**Finding the share of Ti replaced by Hf that gives TiB2 (P6/mmm) a target lattice parameter a**

This search asks at which share of Ti replaced by Hf the lattice parameter a of TiB2 (P6/mmm) reaches 3.01 Å, within 0.01 Å. PET-OMAD-S calculations in UPET answer it. For this question, the data set offers runs at 0, 33.3, 66.7 and 100 % and nowhere else.

The first run, at 66.7 %, gives 3.09 Å. Too high, but one run leaves the direction unknown. We therefore run at 0 %, which yields 3.02 Å. The result is close enough to the target, and no further run is needed.